Problem: at which share of Sn replaced by Pb does the longitudinal speed of sound of CoSn2 (I4/mcm) reach 2.53 km/s, within 0.07 km/s? We answer this with PET-OMat-S calculations in UPET. Calculations are available only at the following settings: 25, 50, 75 and 100 %.

To start, we try 75 %, which gives 2.99 km/s. One run cannot show whether to increase or decrease the setting, and the value is too high. At 100 % we obtain 2.55 km/s. That value lies close enough to the target of 2.53 km/s, and the search stops after two runs.